For Ge4Te2SeS (single layer), we look for the biaxial strain in its plane that gives an effective hole mass of 0.146 mₑ, to within 0.004 mₑ. Each run is an LDA calculation in GPAW. Only the settings 0, +1, +2 and +3 % are open to calculation, and no values in between can be tried.

At +1 %, the starting point, the result is 0.119 mₑ.

Too low, then. One point says nothing about direction, so we add a run at +3 % and obtain 0.180 mₑ.

A linear estimate from the last two runs puts the target near +1.9 %. The nearest setting we can use is +2 %, and it gives 0.144 mₑ.

This meets the tolerance, and no further runs are needed.

The table below lists all runs described above, in the order in which they were carried out.

| strain (%) | hole mass (mₑ) |
|---|---|
| 1 | 0.119 |
| 3 | 0.180 |
| 2 | 0.144 |